### Adjusting pressure to reach a chosen minimum direct gap in ZrO2 (fluorite)

The task was to determine at which pressure ZrO2 (fluorite) has a minimum direct gap of 5.20 eV to within 0.01 eV. I answered it with G0W0@PBE runs in VASP. I took the structures from an earlier relaxation at the PBE level. In this setup, runs are possible only at 0, 3, 6 and 9 GPa.

The first run, at 0 GPa, gave 5.08 eV. I started at the end of the available range and got a value that was too low. That leaves only the settings on one side, and I continued with 3 GPa, which gave 5.14 eV. A straight line through the last two runs reaches the target at about 6.0 GPa. The nearest available setting is 6 GPa, which gave 5.20 eV. The result lies within the tolerance of the target, so no further runs are needed.